Goal: one of 9 sheets that contain oxygen with a work function of 7.192 eV, within 0.080 eV. Candidates are calculated singly with PBE+D3(BJ) in VASP. From earlier calculations I already have the mean nearest-neighbour distance for every candidate:

```
candidate          form  mean nearest-neighbour distance (Å)
NdIO       single layer                                2.686
TiClO      single layer                                2.133
TiBrO          2 layers                                2.179
Mn3CrO8    single layer                                1.916
Sr2CuI2O2      2 layers                                2.565
TaNbO4         2 layers                                2.027
V2CO2      single layer                                1.819
FeCoO4     single layer                                1.876
VMn3O8     single layer                                1.922
```

For sheets that contain oxygen, earlier results link a larger mean nearest-neighbour distance to a lower value of work function in most cases. I pick candidates with this in mind.

1. For FeCoO4, the first candidate, the work function comes out as 7.508 eV.
2. Above the target. A crystal with a larger mean nearest-neighbour distance comes next, VMn3O8 with 1.922 Å, giving 6.585 eV.
3. The result is below the target. Next is Mn3CrO8, with a smaller mean nearest-neighbour distance of 1.916 Å, which gives 7.156 eV.

That matches the target of 7.192 eV within the tolerance, and I stop after three runs.